The task is to identify, from 10 films that contain tellurium, a crystal whose ionisation energy equals 4.5 eV within 0.1 eV. I proceed candidate by candidate, calculating the ionisation energy with WC in SIESTA. The crystal structures used here had previously been relaxed with PBEsol.

The following table summarises the band gap of each candidate, taken from calculations carried out earlier.

| candidate | crystal structure | film | band gap (eV) |
|---|---|---|---|
| Al2TeC(11-20) | R3m | 3.6 Å | 1.4 |
| ZnHg3Te2Se2(010) | Cm | 4.4 Å | 1.8 |
| MgCd4Te2Se3(11-20) | R3m | 8.8 Å | 1.7 |
| GeSn2Te2Se(11-20) | P3m1 | 6.4 Å | 0.4 |
| MgCdTe2(11-20) | P3m1 | 6.9 Å | 2.4 |
| ZnCd2Te2Se(11-20) | P3m1 | 6.6 Å | 1.7 |
| CdSnTe2(11-20) | R-3m | 4.4 Å | 0.8 |
| GaCuTe2(110) | I-42d | 8.5 Å | 0.9 |
| Ga4TeSe5(010) | – | 12 Å, Te at the surface | 1.1 |
| Cd3Te2Se(100) | Imm2 | 9.0 Å | 1.6 |

To choose among the candidates, I rely on a trend seen in earlier results for films that contain tellurium: where the band gap is larger, the ionisation energy is mostly higher as well.

1. The first candidate is Cd3Te2Se(100), with an ionisation energy of 5.5 eV.
2. Since the value exceeds the target, the next candidate should have a smaller band gap. I chose CdSnTe2(11-20) (0.8 eV) and obtained 4.9 eV.
3. Too high. The next choice is therefore GeSn2Te2Se(11-20), with a smaller band gap of 0.4 eV. Its result is 4.5 eV.

This crystal is the one sought, and three runs were enough to find it.